Problem: at which biaxial strain in its plane does the maximum zone-centre phonon frequency without LO shift of B2SbN (single layer) reach 1127.5 cm⁻¹, to within 2.0 cm⁻¹? We answer this with PBEsol calculations in VASP 6.6.1. Keep in mind that calculations are available only at 0, +0.75, +1.5 and +2.25 %, so the answer has to be one of these settings.

The calculation at +2.25 % comes out at 1085.0 cm⁻¹.

A value that is too low at an extreme setting leaves only one direction open. Accordingly, +0.75 % was examined next, and it gave 1105.9 cm⁻¹.

Not far enough yet. A run further along, at 0 %, yields 1126.7 cm⁻¹.

The result lies within the tolerance, and we are done.